For InPdSn2 (P-3m1), the question was at which biaxial strain in the (10-10) plane its mean nearest-neighbour distance would equal 2.8002 Å, within 0.0030 Å. It was answered with PBEsol calculations run in CP2K 2026.2. The settings open to the runs were limited to -2.4, -1.2, 0, +1.2 and +2.4 %.

The first calculation was done at 0 % and gave 2.7780 Å.

The last value was too low. The next setting, +2.4 %, was taken from the side indicated by the fact that stretching a crystal usually moves its atoms apart, and the run gave 2.7989 Å.

Since this lay within the tolerance, the search was complete.